At which biaxial strain in the (001) plane does Ge (diamond) reach a Poisson's ratio of 0.2073, within 0.0010? We settle this with PBEsol calculations done in Quantum ESPRESSO. The available settings are -1.5, -0.75, 0, +0.75 and +1.5 %, and any answer must come from this list.

Our first calculation was done at 0 %. It gives 0.2132.

This is too high. A single run says nothing about which way the value moves, so we tried −0.75 % as well and got 0.2206.

Drawing a straight line through the last two results puts the target at roughly +0.60 %. The next run was therefore at +0.75 %, the nearest available setting, and gives 0.2074.

This result is inside the tolerance, so the search is complete.